Tuning the volume per atom of HfSiS (P4/nmm) by biaxial strain in the (001) plane

Which biaxial strain in the (001) plane brings the volume per atom of HfSiS (P4/nmm) to 16.03 Å³, within 0.03 Å³? PBEsol calculations in GPAW are made at several settings to find out. The available settings are limited to -1, 0, +1 and +2 %.

The run at 0 % comes first and gives 16.23 Å³.

So far the value was too high. The next setting, -1 %, lies on the side indicated by the fact that stretching a crystal usually gives it more volume. Its result was 16.03 Å³.

This is within the tolerance. The search ends after two runs.